Among 14 crystals of the WC type, we search for one with an elastic constant C33 of 303.58 GPa within 20.00 GPa, calculating each candidate separately with SevenNet-0 in SevenNet 0.13.0.

Values of formation energy from earlier calculations are collected for all candidates in the following table.

| candidate | formation energy (eV/atom) |
|---|---|
| CuAg | 0.126 |
| MoN | -0.416 |
| WN | -0.210 |
| MoP | -0.639 |
| NbNi | 0.074 |
| CuIr | 0.099 |
| RhW | -0.221 |
| NiPd | 0.068 |
| RuW | -0.008 |
| CoCu | 0.136 |
| CoW | 0.078 |
| FePd | -0.059 |
| CuRh | 0.066 |
| NbN | -0.987 |

For crystals of the WC type, earlier results show that a higher formation energy mostly goes with a lower elastic constant C33, and the choice of candidates followed this trend.

We start with RhW, which gives an elastic constant C33 of 584.33 GPa. Too high, so a crystal with a higher formation energy is tried: CoCu, at 0.136 eV/atom, which gives 231.25 GPa. From a straight line through the last two results, the target should lie at a formation energy of about 0.063 eV/atom. CuRh, at 0.066 eV/atom, is the nearest of those left and gives 297.46 GPa. This crystal is therefore the one the search was looking for.